Here the pressure is varied until the density of LuF3 (P-3m1) lies within 0.040 g/cm³ of 7.350 g/cm³. Every run uses PET-OMat-S+D3(BJ) and the program UPET 0.3.1. The settings at which a run can be made are 0, 4, 8 and 12 GPa, and none besides.

We begin at 0 GPa and obtain 7.071 g/cm³. Our value is too low at this stage. Since pressure raises the density, the next setting to try is 4 GPa, and it gives 7.364 g/cm³.

This is within the tolerance, so the search stops here. If we interpolate between the calculated points, exactly 7.350 g/cm³ corresponds to about 3.81 GPa.